**HfO2 (P4_2/nmc): choosing the biaxial strain in the (001) plane to reach a target minimum direct gap**

The target is a minimum direct gap of 6.476 eV for HfO2 (P4_2/nmc), with a tolerance of 0.010 eV. We vary the biaxial strain in the (001) plane and calculate each setting with HSE06@PBE in GPAW 26.7.0. All structures used here were first relaxed with PBE. The choice is limited to -2, -1, 0, +1 and +2 %. Runs at other settings are not possible.

The first run, at +2 %, gives 6.288 eV.

Since the first run, at the very edge of the range, fell short of the target, the search could only move one way. The run at 0 % followed and returned 6.549 eV.

The last two points, joined by a straight line, suggest about +0.6 %. We take the nearest available setting, +1 %, which gives 6.478 eV.

The result lies within the tolerance, which completes the search after three runs.